For WS2 (P6_3/mmc), the biaxial strain in the (0001) plane is adjusted until the minimum direct gap comes to 1.81 eV, within 0.03 eV. The minimum direct gap is calculated with GFN1-xTB in tblite 0.8.0. Runs are available only at -2, -1, 0, +1 and +2 %.

Run one is at 0 % and gives 2.15 eV. This is too high. One run does not show which way to go, so a second run is made at -2 %. It gives 2.41 eV. The last two runs, joined by a straight line, point to about +2.6 %. The next run is at +2 %, the nearest setting. It gives 1.83 eV. The target of 1.81 eV is reached within the tolerance. The search ends here after three runs.